## Matching a set change in volume per atom within point defects in crystals that contain arsenic

Which of these 14 point defects in crystals that contain arsenic has a change in volume per atom of −7.2 %, within 0.2 %? We find out by calculating one candidate after another with PBE in GPAW 26.7.0.

From earlier calculations, the distance to the site's neighbours of each candidate is already known:

```
candidate      crystal structure                                                               defect  mean distance to neighbours (Å)
AlAs                       I-4m2   P-doped, +1.5% biaxial strain in the (001) plane, cell of 54 atoms                             2.43
NbAsP                       C2/m                                                              8.33% W                             2.66
AlGa2SbAs2                  P3m1                                           Pb-doped, cell of 24 atoms                             2.83
ZnGeAs2                    I-42d                                            P-doped, cell of 32 atoms                             2.40
GaAs                    wurtzite                                                              12.5% C                             2.08
Al2Ga3In3As8                P3m1                                           Si-doped, cell of 48 atoms                             2.47
Al2GaInSb2As2                 Pm  Pb-doped, +1.2% biaxial strain in the (001) plane, cell of 32 atoms                             2.89
ZrCuSiAs                  P4/nmm                                           Ta-doped, cell of 32 atoms                             2.73
GaIn2SbAs2                  P3m1                                           Al-doped, cell of 24 atoms                             2.63
CaZn2As2                   P-3m1                                           Sb-doped, cell of 30 atoms                             2.84
KMgAs                       Pmmn    Ag-doped, −3% biaxial strain in the (100) plane, cell of 24 atoms                             2.78
GaIn5As6                      Pm                                           Pb-doped, cell of 24 atoms                             2.77
In4AsP3                     Amm2                                           Sb-doped, cell of 32 atoms                             2.77
LiGaAsI                      R3m                                                             14.3% Cd                             2.83
```

For point defects in crystals that contain arsenic, earlier results point one way: a larger distance to the site's neighbours mostly comes with a larger change in volume per atom. The choice of candidate follows this.

1. The first run, for Sb-doped CaZn2As2, gives 4.1 %.
2. Too high, so we go to a smaller distance to the site's neighbours: GaAs with 12.5% C (2.08 Å), which gives −7.3 %.

That fits, so the search stops with this crystal after two runs.